**Finding the strain along [001] under uniaxial stress that gives Pb3TeS2 (I4/mmm) a chosen density**

The question here is at which strain along [001] under uniaxial stress the density of Pb3TeS2 (I4/mmm) reaches 7.779 g/cm³, within 0.005 g/cm³. I answered it with r2SCAN+rVV10 calculations in the unnamed code. We were limited to runs at -1.5, -1, -0.5 and 0 %.

The first run, at 0 %, gives 7.744 g/cm³.
So far the result is too low. Since stretching a crystal usually lowers its density, the next setting should be -1 %. The run with -1 % gives 7.810 g/cm³.
A linear estimate from the last two runs puts the target near -0.53 %. The closest setting I can use is -0.5 %. The result there is 7.777 g/cm³.
This value is close enough to 7.779 g/cm³. No further runs are needed.